# Finding the biaxial strain in the (0001) plane that gives SiGe2Sn (P3m1) a target volume per atom

I searched for the biaxial strain in the (0001) plane at which the volume per atom of SiGe2Sn (P3m1) comes to 24.9 Å³, with a tolerance of 0.1 Å³, running GFN1-xTB in tblite 0.8.0. For this I'm restricted to runs at -2, -1, 0, +1 and +2 %.

I started at +1 % and got 25.9 Å³.
The result so far is too high, and stretching a crystal usually gives it more volume. That points to -1 %, and the run there gave 25.2 Å³.
Linearly, the last two runs point to about -1.9 %. I used -2 %, the nearest available setting, which comes out at 24.9 Å³.
This is close enough to 24.9 Å³, so no further runs were needed.

The table below lists all of these runs in the order I ran them.

| strain (%) | volume per atom (Å³) |
|---|---|
| 1 | 25.9 |
| -1 | 25.2 |
| -2 | 24.9 |